At which share of Cl replaced by Br does the lattice parameter a of Li6VCl8 (Fm-3m) reach 10.33 Å, within 0.03 Å? To answer this, calculations with PET-OMat-S in UPET are run at several settings. Runs can be made at 0, 25, 87.5 and 100 %, but not at values in between or beyond these.

We begin at 25 %, where the calculation yields 10.55 Å. So far the value is above the target. To learn which way to go, we make a second run at 100 %, and it returns 11.02 Å.

That step was in the wrong direction, and a run on the other side, at 0 %, yields 10.32 Å. That is within the tolerance around the target of 10.33 Å, which brings the search to an end.